The task was to find a crystal with an effective hole mass of 0.608 mₑ, within 0.040 mₑ, among 10 crystals of four elements. Calculations used r2SCAN in the unnamed code, one crystal after another.

We started from earlier results. The table gives the band gap for each candidate.

<table>
<tr><th>candidate</th><th>band gap (eV)</th></tr>
<tr><td>SrCu4PbO4 (I-4m2)</td><td>1.581</td></tr>
<tr><td>AlGaIn2Se6 (Cm)</td><td>0.952</td></tr>
<tr><td>Zr2HfTiO8 (Immm)</td><td>2.983</td></tr>
<tr><td>Al3Ga2InP6 (P3m1)</td><td>1.501</td></tr>
<tr><td>Pb8Te4SeS3 (I4/mmm)</td><td>0.313</td></tr>
<tr><td>LuYSc2O6 (Imm2)</td><td>4.018</td></tr>
<tr><td>LuY3Ni4Sb4 (P-43m)</td><td>0.372</td></tr>
<tr><td>Na4Mg4Sb3P (Cm)</td><td>0.962</td></tr>
<tr><td>Al2GaB3N6 (P3m1)</td><td>4.182</td></tr>
<tr><td>CuAg3SO (R3m)</td><td>0.931</td></tr>
</table>

For crystals of four elements, earlier data linked band gap and effective hole mass. A larger band gap mostly came with a larger effective hole mass. That guided which candidate we tried.

1. A first calculation on Zr2HfTiO8 gave an effective hole mass of 1.981 mₑ.
2. The result was above the target. We chose Pb8Te4SeS3, whose band gap was smaller at 0.313 eV. It gave 0.104 mₑ.
3. Fitting a straight line to the last two results gave a band gap of about 1.030 eV. The next run was on Na4Mg4Sb3P, with 0.962 eV. The value was 0.332 mₑ.
4. From the last two results, a straight line pointed to a band gap near 1.748 eV. We took SrCu4PbO4, whose band gap was 1.581 eV. It gave 0.891 mₑ.
5. We drew a straight line through the last two results. It reached the target at a band gap of about 1.268 eV. The closest remaining candidate was Al3Ga2InP6 (1.501 eV). It gave 0.394 mₑ.

The search ended without a match. The results so far and the search rule put the wanted band gap between 1.501 eV and 1.581 eV. No untried candidate lay in that range. The closest result was that of Al3Ga2InP6, at 0.394 mₑ.